**A target maximum zone-centre phonon frequency without LO shift among crystals of four elements**

Which of 11 crystals of four elements has a maximum zone-centre phonon frequency without LO shift of 221.5 cm⁻¹, within 20.0 cm⁻¹? We calculate the maximum zone-centre phonon frequency without LO shift for one candidate at a time, using MACE-MPA-0+D3(BJ) in MACE. Earlier calculations provide a useful starting point. The table lists the bulk modulus of every candidate.

```
candidate	structure	bulk modulus (GPa)
Bi2Sb2Te5Se	R3m	37.6
Zn4Si3GeSb8	P-4	57.9
BaSrAs4O12	P2/m	111.7
ScAl2InSe6	Cm	51.0
Y2GaInO6	R3	154.6
GdAlGa2O6	Cm	127.5
SrCaTi2O6	Fm-3m	184.4
ScIn3Cu4O8	C2/m	123.3
WMoTeSe3	C2/m	63.1
AgBiSbI	R3m	25.9
Sr2LuFeO6	Fm-3m	127.8
```

Earlier results for crystals of four elements show that those with a higher bulk modulus mostly have a higher maximum zone-centre phonon frequency without LO shift. We use this to guide the choice.

We begin with ScIn3Cu4O8. Its maximum zone-centre phonon frequency without LO shift comes out as 643.2 cm⁻¹. Too high. To bring the value down, we move to a lower bulk modulus. The next candidate is Bi2Sb2Te5Se with 37.6 GPa, and it gives 182.2 cm⁻¹. The last two results define a straight line. It reaches the target at a bulk modulus of roughly 44.9 GPa, so we take ScAl2InSe6, with 51.0 GPa. The result is 354.1 cm⁻¹. In all, three runs were made, and none produced the crystal we were after. The rule that steered the search, read together with these results, places the wanted bulk modulus between 37.6 GPa and 51.0 GPa. No untried candidate has a value there. The closest was Bi2Sb2Te5Se, at 182.2 cm⁻¹.